We run UPET 0.3.1 with PET-OMat-S at several values of the share of Cd replaced by Mg until the lattice parameter a of ZnCd4Se2S3 (Imm2) lies within 0.01 Å of 7.16 Å. The setup permits runs at 0, 37.5, 50, 87.5 and 100 %. No intermediate or further settings enter the calculation.

The first run, at 87.5 %, gives 7.04 Å. The result falls short of the target. We test 100 % to learn which way the value moves and get 7.02 Å. Drawing a straight line through the last two results, we expect the target at about 13 %. The run at 0 %, the nearest setting, yields 7.25 Å. A straight line through the last two runs reaches the target at about 39 %. The nearest available setting is 37.5 %, and it gives 7.16 Å. This is close enough to the target of 7.16 Å, and the protocol ends after four runs.